GaAl3As4 (Amm2): finding the share of As replaced by Sb that gives the wanted lattice parameter a

The task is to find the share of As replaced by Sb that brings the lattice parameter a of GaAl3As4 (Amm2) to 4.410 Å, within 0.020 Å. Calculations with PET-OMat-S in UPET answer it. At present the workflow accepts just the settings 0, 25, 50, 75 and 100 %.

At 75 %, the first calculation yields 4.336 Å. We are below the target, but one result cannot show the direction. A second run at 25 % gives 4.151 Å. A linear estimate from the last two runs puts the target near 95 %. We run the nearest available setting, 100 %, and get 4.407 Å. That meets the tolerance, and the search for 4.410 Å ends here.

The table below lists all runs described above, in the order in which we made them.

```
share replaced (%)  a (Å)
75                  4.336
25                  4.151
100                 4.407
```